## Finding the strain along [001] under uniaxial stress that gives In3Ru (P4_2/mnm) the wanted band gap

Using GPAW with GLLB-SC, I looked for the strain along [001] under uniaxial stress at which the band gap of In3Ru (P4_2/mnm) came to 0.347 eV, allowing a deviation of 0.009 eV. The crystal structures had been relaxed with r2SCAN before these calculations. Only the settings -3, -1.5, 0, +1.5 and +3 % were available for runs, so I could not check anything in between.

At 0 %, the first result was 0.472 eV.

Too high, and one point was not enough to know the direction. A second run at -3 % gave 0.347 eV.

That was within the tolerance of the target, so the search stopped there.